In this example we search among 8 crystals that contain tin. The goal is a Young's modulus of 105 GPa, within 1 GPa. We run PET-OMat-S calculations in UPET 0.3.1, one candidate after another. For each candidate, the mean nearest-neighbour distance has been calculated before. These values are collected below.

```
candidate	structure	mean nearest-neighbour distance (Å)
NiCuAg2Au4Sn4	C2/m	2.7403
Sn4TeSe2S5	Cm	2.6564
Si2GeSn5	Cm	2.6671
Cu2AgSn	Pmm2	2.7487
In3CuSn	Cm	3.0050
Ge5SnTe4Se2	Cm	2.7593
Ni2HgSn	P-3m1	2.6386
Mg3Sn	P6_3/mmc	3.1726
```

Here is a useful pattern from earlier results. Among crystals that contain tin, the Young's modulus is mostly lower when the mean nearest-neighbour distance is larger. This guides the search. First we calculate In3CuSn. The result is 11 GPa. The value lies below the target. The next candidate should have a smaller mean nearest-neighbour distance. Ni2HgSn has 2.6386 Å, and it gives 105 GPa. This crystal fits. The search is over.